Finding a target minimum direct gap among crystals that contain silicon

Using r2SCAN in the unnamed code, I calculate the minimum direct gap of 9 crystals that contain silicon one by one until one comes to 4.563 eV, within 0.200 eV. Before starting, I list the formation energy of the candidates, which earlier calculations have already provided.

| candidate | structure | formation energy (eV/atom) |
|---|---|---|
| Sr3Si2As4 | C2/c | -1.011 |
| Li2CdSiS4 | I-4 | -1.150 |
| Zn2SiGeP4 | I-4 | -0.346 |
| Si3SnO8 | P1 | -2.565 |
| Hf2SiSnO8 | Immm | -2.961 |
| SiO2 | I-42d | -3.021 |
| LaScSi2O7 | C2 | -3.442 |
| ZnCuAgSiS4 | I-4 | -0.633 |
| MgSiN2 | R3m | -0.991 |

I choose the candidates using a trend from earlier results: among crystals that contain silicon, the minimum direct gap is mostly smaller where the formation energy is higher.

Starting with Sr3Si2As4, I find 1.249 eV. Too low. The next candidate should have a lower formation energy, so I pick SiO2 (-3.021 eV/atom), which gives 6.569 eV. By a straight line through the two latest results, the target should lie at a formation energy near -2.263 eV/atom. The remaining crystal closest to this is Si3SnO8 (-2.565 eV/atom). Its result is 4.513 eV. That fits 4.563 eV within the tolerance, and the search ends after three runs.